Question: which of 10 crystals that contain silicon has a minimum direct gap of 1.9 eV, within 0.2 eV? Minimum direct gap was calculated one candidate at a time with B3LYP in VASP. All calculations use structures relaxed previously with r2SCAN. The table lists the candidates and their mean atomic mass, which is known in advance.

| candidate | mean atomic mass (u) |
|---|---|
| TiSiO4 (Cmc2_1) | 23.32 |
| WSi2 (P6_222) | 80.00 |
| Cu2HgSiTe4 (I-42m) | 108.27 |
| Si3GeO8 (Pmmm) | 23.74 |
| HfTi2SiO8 (Pmmm) | 35.86 |
| Zn2SiGeN4 (Pc) | 35.94 |
| SnSiO4 (P2_1) | 35.13 |
| Zn2SiGeSb4 (Pc) | 89.81 |
| SiS2 (I-42d) | 30.74 |
| Si3SnO8 (Pmmm) | 27.58 |

Among crystals that contain silicon, a higher mean atomic mass has mostly gone with a smaller minimum direct gap in earlier results, so the search uses that.

Starting with SiS2, the minimum direct gap comes out as 4.8 eV. The result is too high. WSi2, whose mean atomic mass is 80.00 u and so higher, gives 1.6 eV. Below target, so the next candidate has a lower mean atomic mass: Zn2SiGeN4 at 35.94 u. It gives 4.7 eV. Result after three runs: no hit. Based on the values so far and the search rule, the crystal being sought should have a mean atomic mass between 35.94 u and 80.00 u, but none of the untried candidates falls in that range. Closest was WSi2 at 1.6 eV.